Which of 14 crystals of space group P2/c has a minimum optical phonon frequency of 30.7 cm⁻¹, within 4.0 cm⁻¹? To find out, I calculated the minimum optical phonon frequency with PET-OMAD-S in UPET 0.3.1 for one candidate after another.

The table below gives the known mean atomic mass of every candidate.

| candidate | mean atomic mass (u) |
|---|---|
| NbInO4 | 45.3 |
| ZnWSe4 | 94.2 |
| MgWSe4 | 87.3 |
| YTaO4 | 55.6 |
| ZnWS4 | 62.9 |
| MgWS4 | 56.1 |
| MgWO4 | 45.4 |
| YTaSe4 | 97.6 |
| NbAlO4 | 30.6 |
| NbGaO4 | 37.8 |
| YTaS4 | 66.3 |
| TaInO4 | 60.0 |
| Mg2ZnSn2 | 70.3 |
| ScTaO4 | 48.3 |

In my earlier results for crystals of space group P2/c, those with a higher mean atomic mass mostly have a lower minimum optical phonon frequency. I used this to guide the choice, but only within crystals of space group P2/c.

The search began with YTaS4, which gave a minimum optical phonon frequency of 76.3 cm⁻¹. To bring the value down, I turned to a crystal with a higher mean atomic mass. That was MgWSe4, at 87.3 u, which gave 34.1 cm⁻¹. With this result within the tolerance, the search is over after two runs, and this is the crystal I was after.